## Matching a wanted formation energy within crystals that contain indium

The goal is a crystal with a formation energy of −1.756 eV/atom. A deviation of up to 0.080 eV/atom is accepted. There are 13 crystals that contain indium to choose from. We calculate them one by one with PBE in VASP 6.6.1.

The mean nearest-neighbour distance of each candidate is known from earlier calculations. The values are listed below.

| candidate | mean nearest-neighbour distance (Å) |
|---|---|
| InB5Sb5As (Cm) | 2.28 |
| NbInPb2O6 (P4/mmm) | 2.17 |
| Al3InB2N6 (P1) | 1.69 |
| LiInF4 (R-3m) | 2.15 |
| Sc3InN4 (R-3m) | 2.27 |
| Sc4AlInN6 (C2/m) | 2.20 |
| MgIn2N2 (R-3m) | 2.26 |
| GaInTeSe (C2) | 2.72 |
| InNi2Sb (P2_1) | 2.61 |
| GaInAsP (Pmc2_1) | 2.46 |
| InCuO2 (P4mm) | 2.08 |
| InAgSeO (I2_12_12_1) | 2.32 |
| GaInB2Sb4 (Cm) | 2.43 |

The choice follows a trend seen in earlier results for crystals that contain indium. Those with a larger mean nearest-neighbour distance mostly have a higher formation energy.

First comes LiInF4. Its result is −2.556 eV/atom. The value falls short of the target. A larger mean nearest-neighbour distance is called for. GaInB2Sb4 has 2.43 Å and gives 0.341 eV/atom. Since the result is too high, NbInPb2O6 comes next. Its mean nearest-neighbour distance of 2.17 Å is smaller. The calculation gives −1.730 eV/atom. This meets the target of −1.756 eV/atom, so the search ends here.